The aim is to find, among 10 crystals of space group Pm-3m, one with an effective electron mass of 0.108 mₑ ± 0.020 mₑ. Candidates are calculated one by one with PBE in PySCF. Before these calculations, all structures had been relaxed with PBEsol.

The following table gives the band gap of every candidate. The values come from earlier calculations.

| candidate | band gap (eV) |
|---|---|
| Ba3PbSe4 | 1.53 |
| Ba3PbTe4 | 0.92 |
| Ca3PCl3 | 1.83 |
| BaPb3Te4 | 0.71 |
| Ca3PF3 | 2.27 |
| Ba4TeSe3 | 1.78 |
| BaPb3Se4 | 0.40 |
| Ca3PH3 | 2.21 |
| Na3LiH4 | 3.65 |
| Ca3AsN | 0.63 |

Earlier data on crystals of space group Pm-3m show a trend. A larger band gap mostly comes with a larger effective electron mass. Ca3PH3 is calculated first. The effective electron mass is 0.601 mₑ. The value is above the target, so we pick a smaller band gap. BaPb3Se4 has 0.40 eV and gives 0.116 mₑ. With 0.116 mₑ, BaPb3Se4 meets the target of 0.108 mₑ. This took two runs.